Finding the pressure that gives Hf2GeSnO8 (Cmm2) the wanted mean nearest-neighbour distance

At which pressure does the mean nearest-neighbour distance of Hf2GeSnO8 (Cmm2) reach 1.9779 Å, within 0.0010 Å? I answer this question with PBE calculations in GPAW 26.7.0. The settings at which I am able to carry out runs are 0, 2, 4, 6 and 8 GPa.

At 4 GPa the calculation gives 1.9898 Å. My result is too high at this point. Since pressure usually brings the atoms closer together, the next setting should be 6 GPa. It gives 1.9835 Å. A linear estimate based on the last two runs gives about 7.8 GPa. Since 8 GPa is the nearest setting available, I run it and find 1.9775 Å. This result lies within the tolerance of the target value, so no further run is needed.